### Which strain along [1-100] under uniaxial stress gives BiSbS3 (R3m) the volume per atom we want?

Calculations with MACE-MPA-0+D3(BJ), run in MACE 0.3.16, are used here to find the strain along [1-100] under uniaxial stress that brings the volume per atom of BiSbS3 (R3m) to 24.560 Å³ within 0.020 Å³. The calculations can only be run at a fixed set of settings: -3, -1.5, 0, +1.5 and +3 %.

The search opens at 0 %, with a result of 24.772 Å³. It is well established that stretching a crystal usually gives it more volume. Given that the current value is too high, -3 % is the natural next choice, and it yields 24.553 Å³. Close enough: the search is complete. For exactly 24.560 Å³, interpolation between the runs gives a setting of about -2.90 %.